The volume per atom of Sc2Ta2GaAs (F222) as a function of the biaxial strain in the (010) plane

The aim here is to find the biaxial strain in the (010) plane at which Sc2Ta2GaAs (F222) has a volume per atom of 17.70 Å³, to within 0.03 Å³, using PET-MAD-S 1.6 in UPET 0.3.1. The calculations are limited to a fixed set of settings, namely -1.6, -0.8, 0, +0.8 and +1.6 %.

A first calculation at 0 % yields 17.86 Å³.

It is well established that stretching a crystal usually gives it more volume. With the current value too high, the sensible next choice is -0.8 %, and it yields 17.69 Å³.

Since this lies within the tolerance, no further runs are needed.

By interpolation between the runs, 17.70 Å³ itself corresponds to about -0.753 %.